Locating the strain along [0001] under uniaxial stress at which Zn3CdTe4 (P3m1) reaches a set volume per atom

Question: at which strain along [0001] under uniaxial stress does the volume per atom of Zn3CdTe4 (P3m1) reach 31.31 Å³, within 0.01 Å³? We answer it with calculations using SevenNet-l3i5 in SevenNet. The available settings are 0, +0.5, +1 and +1.5 %. There are no runs at any other setting.

First run, at +0.5 %: 31.39 Å³. Current value: too high. The physics says that stretching a crystal usually gives it more volume, so the next setting is 0 %, and it yields 31.31 Å³. That meets the target of 31.31 Å³ within the tolerance, which ends the search.